# Point defects in crystals that contain oxygen screened by maximum gap near the Fermi level

Task: among 10 point defects in crystals that contain oxygen, find one with a maximum gap near the Fermi level of 1.519 eV, within 0.100 eV. The maximum gap near the Fermi level is calculated one candidate at a time with PBEsol in GPAW.

Earlier calculations give the distance to the site's neighbours of each candidate:

| candidate | crystal structure | defect | mean distance to neighbours (Å) |
|---|---|---|---|
| Mg2Ti3O8 | P6_3mc | Ag-doped, cell of 26 atoms | 2.11 |
| ScAlIn2O6 | R3 | Ti-doped, cell of 40 atoms | 2.02 |
| TiSnO4 | F-43m | Sb-doped, cell of 24 atoms | 1.91 |
| ZnO | I4/mmm | F-doped, −0.8% biaxial strain in the (001) plane, cell of 32 atoms | 2.24 |
| TiSi3O8 | Immm | F-doped, cell of 36 atoms | 1.99 |
| Ge3SnO8 | Cmmm | N-doped, cell of 24 atoms | 1.96 |
| GeO2 | rutile | Cl-doped, cell of 24 atoms | 2.28 |
| ZrO2 | Ccce | Nb-doped, +2% biaxial strain in the (110) plane, cell of 24 atoms | 2.01 |
| ZnSiO3 | R32 | 12.5% Al | 1.92 |
| SiGeO4 | P2_1 | F-doped, cell of 24 atoms | 2.10 |

In earlier results on point defects in crystals that contain oxygen, distances to the site's neighbours and maximum gaps near the Fermi level mostly move in opposite directions: a larger distance to the site's neighbours, a smaller maximum gap near the Fermi level. That guides the choice.

First up: Ti-doped ScAlIn2O6. Result: 2.778 eV. The last result is above the target, so the search moves to a larger distance to the site's neighbours. Ag-doped Mg2Ti3O8, with 2.11 Å, gives 1.497 eV. The search ends here, after two runs. This crystal is the one sought.